# The biaxial strain in the (0001) plane required for a chosen volume per atom in Mg2ZnO3 (P-3m1)

Our task is to locate the biaxial strain in the (0001) plane that brings the volume per atom of Mg2ZnO3 (P-3m1) to 11.01 Å³, within 0.02 Å³, by means of PBEsol calculations in VASP 6.6.1. Only the settings -1, 0, +1 and +2 % may be used for runs. Intermediate values are not accessible.

At 0 %, the initial run gives 11.14 Å³.

We know from physics that stretching a crystal usually gives it more volume. With the present value too high, the appropriate next setting is -1 %, and the calculation there gives 11.01 Å³. This value is close enough to 11.01 Å³, and the search is complete after two runs.